Finding a crystal with a wanted volume per atom among crystals that contain germanium

The task is to pick from 15 crystals that contain germanium the one whose volume per atom is 18.554 Å³, to within 0.700 Å³. Each candidate in turn is calculated with PBE+D3(BJ), using VASP.

As a guide, here is the known mean atomic mass of every candidate.

```
candidate     structure  mean atomic mass (u)
Ge2Se3S              Cm                  69.0
MgCdGeSnO6           R3                  42.4
GaGeSnSb3Te8         Pm                 117.7
ZnGeS3              R3c                  46.8
Ge2SnPb3P6         P31m                  89.3
GeO2              P-3m1                  34.9
SiGe2SnO8            P1                  35.0
CdGeBr2O2          Pmm2                  62.8
Al2GePbI2          P3m1                  97.9
VGeBC               R3m                  36.6
Ge3Se4S2           P3m1                  66.4
GeSnSb4Se8           Cm                  93.6
Co3Ni2Si3Ge2       Cmmm                  52.4
SiGeO4               C2                  27.5
GeS2          CdI2 type                  45.6
```

Among crystals that contain germanium, those with a higher mean atomic mass mostly have a larger volume per atom, according to earlier results. The search follows this.

First comes Ge2Se3S, with a result of 27.531 Å³.

The result exceeds the target, so a lower mean atomic mass is needed. GeO2 has 34.9 u and gives 11.225 Å³.

With a straight line through the last two results, we expect the target near a mean atomic mass of 50.2 u. We take Co3Ni2Si3Ge2 (52.4 u) and get 11.925 Å³.

This lies below the target. We move to a higher mean atomic mass and pick Ge3Se4S2 (66.4 u). It gives 21.297 Å³.

A linear estimate from the last two points gives a mean atomic mass of about 62.3 u. Of those left, CdGeBr2O2 comes nearest, with 62.8 u. It gives 19.142 Å³.

That matches the target of 18.554 Å³. The search ends here.